The study seeks the biaxial strain in the (001) plane at which BaS (rock salt) has a maximum zone-centre phonon frequency without LO shift of 151.96 cm⁻¹, within 0.70 cm⁻¹. We run PET-OMat-S+D3(BJ) in UPET 0.3.1 to find it. Runs are available at 0, +0.8, +1.6 and +2.4 % and at no other setting.

The search begins at 0 %, which gives 146.56 cm⁻¹.

The opening run at the edge of the range returns a value below the target. That leaves settings on one side only, and +0.8 % comes next, with a result of 151.84 cm⁻¹.

This is within the tolerance, so the search ends.